### Search among crystals that contain magnesium for a chosen minimum direct gap

Among 10 crystals that contain magnesium, which has a minimum direct gap of 1.30 eV, within 0.10 eV? To find out, we calculated the minimum direct gap of one candidate at a time with SCAN in VASP 6.6.1. We did not relax the structures again. They had already been relaxed with PBEsol. The table below lists the mean atomic mass of each candidate, which is already known.

| candidate | structure | mean atomic mass (u) |
|---|---|---|
| Mg2Al3InO8 | Cm | 26.6 |
| MgZn2O3 | I-4m2 | 33.8 |
| MgPb2Se2S | Immm | 104.8 |
| Mg2GeO4 | P-3m1 | 26.5 |
| MgZnAl4Se8 | F-43m | 59.2 |
| BaMg2P2 | P-3m1 | 49.6 |
| MgCd3Se3S | R3m | 78.8 |
| Mg3ZnO4 | I4/mmm | 25.3 |
| MgTaNbO6 | P4_2nm | 43.8 |
| MgZnIn4O8 | F-43m | 48.4 |

The choice is guided by earlier results for crystals that contain magnesium: those with a higher mean atomic mass mostly have a smaller minimum direct gap. For the first candidate, MgZn2O3, the calculation yields a minimum direct gap of 1.89 eV. This is above the target, so we turned to MgZnIn4O8, whose mean atomic mass of 48.4 u is higher. Its result is 2.13 eV. Here the rule of thumb does not hold: MgZnIn4O8 moves the result away from the target. Other factors besides the mean atomic mass evidently matter, and the search continues. Since the result is too high, we moved to a higher mean atomic mass and calculated MgZnAl4Se8 (59.2 u), obtaining 2.22 eV. For MgZnAl4Se8, the value moved away from the target instead of toward it. Clearly the mean atomic mass is not the only factor, but the search goes on. Since the result is too high, we moved to a higher mean atomic mass and calculated MgCd3Se3S (78.8 u), obtaining 1.34 eV. This crystal is the one we were looking for, and the search ends here.